Which of 16 crystals that contain aluminium has an effective hole mass of 0.47 mₑ, within 0.07 mₑ? To find out, I calculated the effective hole mass for one candidate at a time. I used LDA in FLEUR MaX-R8.1. A relaxation with PBEsol was done first. The calculations here use the resulting structures.

The table below lists the band gap of each candidate. These values come from earlier calculations.

\begin{tabular}{lr}
\hline
candidate & band gap (eV) \\
\hline
LaAlInN3 (P3m1) & 0.5 \\
Al2InN3 (I-4m2) & 1.8 \\
Sc3Al2InN6 (Cm) & 0.6 \\
AlIn2AsP2 (I-4m2) & 0.7 \\
Al2GaN3 (I-4m2) & 3.2 \\
AlSb (zinc blende) & 1.2 \\
Sc3AlInN5 (P2/m) & 0.9 \\
LiZnAlF6 (P312) & 5.6 \\
CaAl2S4 (spinel) & 2.3 \\
ZnAl2Ga2CdO8 (Imm2) & 2.5 \\
ScAl2GaN4 (P-42m) & 3.0 \\
YAlGa2N4 (Pm) & 1.3 \\
AlIn4N5 (I4/mmm) & 0.3 \\
YAl2GaN4 (P-42m) & 1.9 \\
Al2SbAs (R3m) & 0.3 \\
YAlInN3 (P3m1) & 1.5 \\
\hline
\end{tabular}

Earlier results for crystals that contain aluminium show a trend. Those with a larger band gap mostly have a larger effective hole mass. We use this to guide the choice.

For the first run, I chose Al2SbAs. Its calculated effective hole mass is 0.18 mₑ.

This result is too low. So the next candidate should have a larger band gap. I chose Sc3AlInN5, with a band gap of 0.9 eV. It gives 0.46 mₑ.

The result lies within the tolerance. This crystal is the answer, found after two runs.